**Search over thickness of a hydrogen-capped film with (10-11) faces for a target ionisation energy in C (P6_3/mmc)**

For C (P6_3/mmc), the thickness of a hydrogen-capped film with (10-11) faces is adjusted until the ionisation energy comes to 3.48 eV, within 0.05 eV. The ionisation energy is calculated with HSE06@PBE in GPAW. Before these calculations, all structures had been relaxed with PBE. Runs are available only at 4.8, 8.7, 12.5 and 16.4 Å.

At 8.7 Å, the first run gives 3.85 eV. The value exceeds the target. With only one run the direction is unclear. At 4.8 Å, the second run gives 4.56 eV. The direction was wrong. At 12.5 Å, on the other side, the result is 3.61 eV. The step went the right way. It did not reach the target, so 16.4 Å is next. It gives 3.49 eV. This is within the tolerance of the target, so the search stops.